To find, among 12 crystals of three elements, the one with a formation energy of −1.504 eV/atom, within 0.040 eV/atom, I calculated the candidates one by one using RPA@r2SCAN in VASP 6.6.1. The geometries come from an earlier relaxation with r2SCAN, not from these calculations. The mean atomic mass was known beforehand for all candidates, and I have listed it in the table below.

```json
[
  {"candidate": "TaNb2N3", "structure": "R32", "mean atomic mass (u)": 68},
  {"candidate": "SrZn2P2", "structure": "P-3m1", "mean atomic mass (u)": 56},
  {"candidate": "ScAlO3", "structure": "R-3c", "mean atomic mass (u)": 24},
  {"candidate": "ZrPdGe", "structure": "half-Heusler", "mean atomic mass (u)": 90},
  {"candidate": "Ti3C2N", "structure": "P-3m1", "mean atomic mass (u)": 30},
  {"candidate": "NbGaPt", "structure": "half-Heusler", "mean atomic mass (u)": 119},
  {"candidate": "LiIr2Si", "structure": "Heusler", "mean atomic mass (u)": 105},
  {"candidate": "Sc3InO", "structure": "Pm-3m", "mean atomic mass (u)": 53},
  {"candidate": "YGaN2", "structure": "R-3m", "mean atomic mass (u)": 47},
  {"candidate": "TiPtSi", "structure": "half-Heusler", "mean atomic mass (u)": 90},
  {"candidate": "InNiSb", "structure": "half-Heusler", "mean atomic mass (u)": 98},
  {"candidate": "RbIrS2", "structure": "R-3m", "mean atomic mass (u)": 85}
]
```

In earlier results for crystals of three elements, the ones with a higher mean atomic mass mostly have a higher formation energy too, so I picked candidates with that in mind.

For InNiSb, the first one I calculated, the result was −0.196 eV/atom. To bring the value down, the next candidate needed a lower mean atomic mass, so I took Sc3InO (53 u), which gave −1.526 eV/atom. That matches −1.504 eV/atom, so this crystal is the one the search was after.